Using the unnamed code with PBEsol, we search for the biaxial strain in the (0001) plane that gives Hf (hcp) a c-axis product of resistivity and mean free path of 10.8 ×10⁻¹⁶ Ω m², accepting any result within 0.1 ×10⁻¹⁶ Ω m² of this value. Within the present set of calculations, the setting can take only the values -2, -1, 0, +1 and +2 %, and values in between are not accessible.

Starting at 0 %, we obtain 11.3 ×10⁻¹⁶ Ω m². Because the value is too high and the direction of the change is not yet known, a second calculation is carried out at +1 %, giving 11.7 ×10⁻¹⁶ Ω m². From a straight line through the last two points, the target should lie at about -1.3 %. The closest setting that can be used is -1 %, which yields 11.1 ×10⁻¹⁶ Ω m². A linear estimate based on the two latest runs puts the target near -2.0 %. Running at -2 %, the nearest available setting, we obtain 10.8 ×10⁻¹⁶ Ω m². This lies within the tolerance around the target of 10.8 ×10⁻¹⁶ Ω m², so the search ends here after four runs.

Below, the runs are listed one by one in the order in which they were made.

```
strain (%)  c-axis product of resistivity and mean free path (×10⁻¹⁶ Ω m²)
0                                                                     11.3
1                                                                     11.7
-1                                                                    11.1
-2                                                                    10.8
```